The aim was to find the shear strain between [11-20] and [1-100] at which the minimum direct gap of LaYO3 (P-3m1) reached 3.733 eV, within 0.006 eV. This was answered with LDA calculations in CP2K 2026.2. These calculations used structures relaxed previously with PBE. Only the settings 0, +1.12, +2.25 and +3.38 % were available for the runs.

At 0 %, the first run gave 3.765 eV. With the first run already at the end of the available settings and its result too high, only one side was left to search. The run at +1.12 % followed and gave 3.732 eV. That met the target of 3.733 eV within the tolerance, so the search stopped. Interpolating between the runs gave about +1.09 % for exactly 3.733 eV.